We search 10 crystals that contain sodium for a formation energy of -2.63 eV/atom, within 0.10 eV/atom, calculating one candidate at a time with PBEsol in the unnamed code.

Below, the mean atomic mass is listed for each candidate. These values are already known.

\begin{tabular}{lr}
\hline
candidate & mean atomic mass (u) \\
\hline
NaCr2S4 (P2/m) & 36 \\
NaLi3Nb4O12 (C2) & 30 \\
NaSb (zinc blende) & 72 \\
Ba3Na3Bi2P (P-6) & 103 \\
Na3AgSb4Se7S (Cm) & 78 \\
NaMgGa8 (C2/m) & 61 \\
BaNaBi (P-62m) & 123 \\
NaLiIn2Se4 (C222\_1) & 72 \\
NaLi2F3 (Immm) & 16 \\
CsNa3S2 (C2/m) & 44 \\
\hline
\end{tabular}

Earlier results for crystals that contain sodium show that those with a higher mean atomic mass mostly have a higher formation energy. This guides the choice among the candidates.

1. The calculation for NaSb, the first candidate, gives 0.70 eV/atom.
2. To lower the result, we choose NaLi2F3, whose mean atomic mass of 16 u is lower. The calculation gives -2.83 eV/atom.
3. The last two results, joined by a straight line, reach the target at a mean atomic mass of about 19 u. Next comes NaLi3Nb4O12, the closest left at 30 u, which gives -2.58 eV/atom.

This crystal is therefore the one sought, and the search ends after three runs.